Target: a minimum direct gap of 1.6 eV, within 0.2 eV. Candidates: 16 crystals of three elements. Method: mBJ in VASP, one candidate per run. Before these calculations, all structures had been relaxed with r2SCAN.

The table lists the mean atomic mass of each candidate, which is already known.

\begin{tabular}{lrr}
\hline
candidate & structure & mean atomic mass (u) \\
\hline
Zn5SeS4 & I-4m2 & 53.4 \\
HfSiO4 & P2 & 45.1 \\
MgCd2O3 & P3m1 & 49.5 \\
Cd2SeS & P-6m2 & 84.0 \\
Nb2Pb3O8 & C2 & 72.0 \\
AlBiO3 & Imma & 56.8 \\
GaIn5As6 & P31m & 91.1 \\
SiGeO4 & I-4 & 27.5 \\
YScO3 & Imma & 36.4 \\
TlBiSe2 & I4/mcm & 142.8 \\
TaNb5N6 & Cm & 60.8 \\
GaInP2 & P3m1 & 61.6 \\
MgZn2O3 & Imm2 & 33.8 \\
Mg4TeSe3 & P3m1 & 57.7 \\
TlBiS2 & R-3m & 119.4 \\
NbBiO4 & Cmmm & 61.0 \\
\hline
\end{tabular}

For crystals of three elements, mean atomic mass and minimum direct gap mostly move in opposite directions in earlier results. A higher mean atomic mass therefore suggests a smaller minimum direct gap. A first calculation, for MgCd2O3, gives 1.9 eV. Too high, so a crystal with a higher mean atomic mass is tried: Zn5SeS4, at 53.4 u, which gives 3.4 eV. Zn5SeS4 breaks the rule of thumb. Its result lies further from the target. Other factors besides mean atomic mass matter. The search continues. Since the value is too high, we try Cd2SeS. Its mean atomic mass of 84.0 u is higher. The result is 1.4 eV. This crystal matches the target of 1.6 eV. No further candidates are needed.